Which of 8 phosphorus-doped crystals that contain oxygen has a substitution energy of 9.6 eV, within 0.1 eV? Candidates are run in turn with SevenNet-0 in SevenNet.

Table of changes in volume per atom for all candidates, taken from earlier calculations:

| candidate | crystal structure | defect | change in volume (%) |
|---|---|---|---|
| Ba2HfTaO6 | P4/mmm | P-doped, cell of 30 atoms | 5.838 |
| AlHO2 | Pa-3 | P-doped, cell of 32 atoms | 12.274 |
| SrHfO3 | I4/mcm | P-doped, cell of 30 atoms | 4.537 |
| SiO2 | P4_2/mnm | P-doped, cell of 24 atoms | 8.205 |
| TaNO | P2_1/c | P-doped, cell of 24 atoms | 2.064 |
| Mg7ZnO8 | P2/m | P-doped, cell of 32 atoms | 5.470 |
| ZrHfSi2O8 | I-4 | P-doped, cell of 24 atoms | 5.763 |
| BaRuO3 | P6_3/mmc | P-doped, cell of 30 atoms | 3.986 |

For phosphorus-doped crystals that contain oxygen, earlier results link a larger change in volume per atom to a mostly higher substitution energy. The next candidate is chosen on that basis.

First candidate: P-doped TaNO. Calculated substitution energy: 6.7 eV.

The result is too low. P-doped SiO2, with a larger change in volume per atom (8.205 %), follows and gives 9.6 eV.

That matches the target of 9.6 eV, so this crystal is the one sought. The search is complete after two runs.